My target is a lattice parameter c of 8.99 Å for Nb2SnO6 (P-3m1), with a tolerance of 0.01 Å. I vary the pressure and calculate each setting with r2SCAN in VASP. I have set up calculations at 0, 2, 4 and 6 GPa only. Settings between these values are not possible.

My first calculation was at 0 GPa. The result is 9.06 Å.

The value so far was too high. Since pressure usually shortens the lattice parameters, I moved to 2 GPa, on the side this points to, and obtained 8.99 Å.

This meets the target within the tolerance, so I concluded the search after two runs.